Target effective electron mass: candidates among crystals of three elements

Among 12 crystals of three elements, we look for an effective electron mass of 0.327 mₑ within 0.030 mₑ, calculating one candidate after another with PBEsol in the unnamed code. For each candidate, the band gap is known from earlier calculations and is shown below.

| candidate | structure | band gap (eV) |
|---|---|---|
| HfSi3C4 | P3m1 | 0.9 |
| ScAl2N3 | P3m1 | 2.9 |
| ScInO3 | R-3c | 1.9 |
| ZrSi2N4 | R3m | 2.1 |
| HfGeO4 | Pmn2_1 | 2.1 |
| Li5BrCl4 | I4/mmm | 5.7 |
| Zn8Se3S5 | P3m1 | 1.4 |
| NaAlTe2 | I-42d | 2.2 |
| Al4GaAs5 | R3m | 1.2 |
| KAuS | Cmcm | 1.9 |
| YTaO4 | P2_1 | 3.1 |
| Mg5Te4S | I-4m2 | 2.1 |

In earlier results for crystals of three elements, the band gap and the effective electron mass mostly rose together, with a larger band gap matching a larger effective electron mass. This informs which candidate comes next.

First, Zn8Se3S5: the result is 0.139 mₑ. The result falls short of the target. We move to a larger band gap and take ZrSi2N4 (2.1 eV), which yields 0.821 mₑ. Since the value is above the target, we turn to ScInO3, with a smaller band gap of 1.9 eV. It returns 0.338 mₑ. With this, the crystal that was looked for is found.